Among 10 crystals that contain scandium, one with a volume per atom of 18.285 Å³ is sought. The tolerance is 0.300 Å³. Candidates are calculated one after the other with RPBE in SIESTA 5.4.2. Each candidate's mean atomic mass is given in the following table.

| candidate | structure | mean atomic mass (u) |
|---|---|---|
| Sc3Al2N5 | C2/m | 26 |
| ScAlN2 | Pna2_1 | 25 |
| ScTaO4 | P2/c | 48 |
| Lu2ScZn9 | P-3m1 | 82 |
| ScGeSbS4 | I-4m2 | 53 |
| Y2ScAlN4 | P2/m | 38 |
| ScAlN2 | R3m | 25 |
| ScCu | CsCl type | 54 |
| ScPt | CsCl type | 120 |
| LiScZrHfO6 | I-4 | 42 |

Earlier results cover crystals that contain scandium. In them, a larger volume per atom usually accompanies a higher mean atomic mass. That trend guides which candidate comes next. First candidate: ScAlN2 (Pna2_1). The calculation gives 12.569 Å³. Too low. The next pick is ScCu, whose mean atomic mass is higher, at 54 u. The result is 17.647 Å³. The result is below the target. So a crystal with a higher mean atomic mass comes next: Lu2ScZn9, at 82 u. It yields 18.243 Å³. This is the crystal sought. The search is complete.